At which strain along [001] under uniaxial stress does the transverse strain of W2C (Pbcn) reach -0.3 %, within 0.1 %? I answer this with PBEsol calculations in VASP 6.6.1. I can give results for -1.6, -0.8, +0.8 and +1.6 % only, since these are the settings at which runs are possible.

At -1.6 %, the first result is 0.5 %. Because a crystal that is stretched in one direction usually shrinks across it and the current value is too high, the next setting to try is -0.8 %. It gives 0.2 %. A straight line through the last two runs reaches the target at about +0.53 %. The nearest available setting is +0.8 %, which gives -0.2 %. With -0.2 % at +0.8 %, the search ends after three runs.